A search was undertaken among 10 crystals that contain boron for a density of states near the Fermi level of 0.159 states/eV per atom, within 0.010 states/eV per atom. Candidates are treated individually, with PBE+D3(BJ) in Quantum ESPRESSO.

The mean atomic mass of each candidate is already known and is listed in the following table.

| candidate | structure | mean atomic mass (u) |
|---|---|---|
| AlB3P2N2 | P3m1 | 18.7 |
| Al2B2AsN3 | R3m | 24.1 |
| GaBPN | P3m1 | 31.4 |
| InB3AsN3 | Pmm2 | 33.0 |
| InBBiN | Cm | 87.2 |
| B3SbN4 | Pmm2 | 26.3 |
| InB3PN3 | P3m1 | 27.5 |
| InBPN | P3m1 | 42.7 |
| AlB3As4 | Pmm2 | 44.9 |
| InBBiAs | R3m | 102.4 |

The choice among the candidates draws on earlier results for crystals that contain boron, in which those with a higher mean atomic mass mostly also have a higher density of states near the Fermi level.

1. The search started from InBBiAs, for which the calculated density of states near the Fermi level is 0.365 states/eV per atom.
2. As the value is too high, the search moved to a lower mean atomic mass, taking InBPN (42.7 u). The outcome was 0.226 states/eV per atom.
3. The last result is too high, so a crystal with a lower mean atomic mass was taken next: B3SbN4, with a mean atomic mass of 26.3 u. It gave 0.216 states/eV per atom.
4. The result lies above the target. Accordingly, AlB3P2N2 was selected, whose mean atomic mass of 18.7 u is lower. Its calculation yielded 0.158 states/eV per atom.

This crystal meets the requirement, and the search is accordingly closed.